We look for the pressure at which K2OsBr2Cl4 (Imm2) has a density of 3.967 g/cm³. A result within 0.020 g/cm³ of this counts as a match. All runs use PBEsol in VASP. To answer this, we work with a short list of settings: 0, 0.5, 1, 1.5 and 2 GPa. No other settings can be used for the runs.

The search starts at 2 GPa, where the result is 4.297 g/cm³. The value so far is too high. We know that pressure raises the density, so the next setting should lie on the side this points to. We try 1 GPa, which gives 4.135 g/cm³. The last two runs define a straight line, and that line reaches the target near -0.04 GPa. The closest setting on offer is 0 GPa. It gives 3.927 g/cm³. The target lies between the results at 0 GPa and 1 GPa, so the next run is at 0.5 GPa, which lies between them. It gives 4.039 g/cm³. Here no available setting gives the target. The neighbouring settings 0 GPa and 0.5 GPa give results on either side of 3.967 g/cm³, yet both fall outside the tolerance. The nearest result comes from 0 GPa, which gives 3.927 g/cm³. If we draw a straight line between the two results, it meets the target at about 0.18 GPa.